Target minimum direct gap in films with (010) faces that contain chlorine

Candidates: 16 films with (010) faces that contain chlorine. Target minimum direct gap 4.34 eV ± 0.20 eV. One calculation per candidate, PBEsol, GPAW 26.7.0. Earlier calculations give the following mean nearest-neighbour distance for the candidates.

```
candidate       crystal structure                               film  mean nearest-neighbour distance (Å)
BaCSNCl(010)               P2_1/m                              6.9 Å                                1.962
Rb2K3Cl5(010)                C2/m                              5.3 Å                                3.155
Si2Ge2Cl(010)                   –  13 Å, H-capped, Cl at the surface                                2.269
BaCl2(010)                   Pnma                              4.7 Å                                3.016
AgBi2S3Cl(010)             P2_1/m                              9.9 Å                                2.551
Bi4PClO4(010)                C2/m                              3.8 Å                                2.236
Si3GeCl(010)                    –  13 Å, H-capped, Cl at the surface                                2.259
KNa2Cl3(010)                 Immm                             14.8 Å                                2.832
TlBiCl4(010)                 Cmmm                              5.1 Å                                2.769
BaPCl(010)                     Cc                              4.7 Å                                2.530
RbK5Cl6(010)                 C2/m                             13.4 Å                                3.068
CaCl2(010)                   Pnnm                              9.6 Å                                2.672
Sr2BrCl3(010)                   –            13 Å, Br at the surface                                2.868
Sr2Cl3F(010)                    –             13 Å, F at the surface                                2.696
Li4BrCl3(010)                C2/m                              9.1 Å                                2.455
SiGe3Cl(010)                    –  13 Å, H-capped, Cl at the surface                                2.308
```

For films with (010) faces that contain chlorine, earlier results give a trend: where the mean nearest-neighbour distance is larger, the minimum direct gap is mostly larger. The choice of candidates follows this.

1. AgBi2S3Cl(010) first. Result 1.19 eV.
2. Below target, so larger mean nearest-neighbour distance next: RbK5Cl6(010), mean nearest-neighbour distance 3.068 Å, gives 4.40 eV.

This is the crystal sought. Search closed.